## Strain along [001] under uniaxial stress needed for the target maximum atomic spin moment of KRu2BiO6 (Imm2)

The task is to find the strain along [001] under uniaxial stress giving KRu2BiO6 (Imm2) a maximum atomic spin moment of 1.054 μB, to within 0.006 μB. Runs are done with PBEsol in VASP 6.6.1. At present, runs can be done only at -4.5, -3, -1.5 and 0 %.

The first result, at 0 %, is 0.956 μB.

Since the first run, at an extreme setting, came out too low, settings on only one side are left. Next: -3 %, giving 1.051 μB. This meets the target: -3 %, with 1.051 μB, after two runs.